The task is to find the thickness of a hydrogen-capped film with (10-10) faces that gives SiGe (wurtzite) an electron affinity of 3.409 eV, to within 0.008 eV. The electron affinity is calculated with PBE in SIESTA. The calculations start from structures relaxed with another method, PBEsol. Calculations can be run only at the settings 6.8, 10.2, 13.6 and 16.9 Å.

The search starts at 13.6 Å, where the value is 3.535 eV. The first result is too high. A second run at 10.2 Å is needed to see the trend, and it gives 3.490 eV. A further step in the same direction is needed. The run at 6.8 Å gives 3.407 eV. This lies within the tolerance. The search ends here.

For reference, the next table records every run in this section. The rows follow the order in which the runs were made.

```
thickness (Å),electron affinity (eV)
13.6,3.535
10.2,3.490
6.8,3.407
```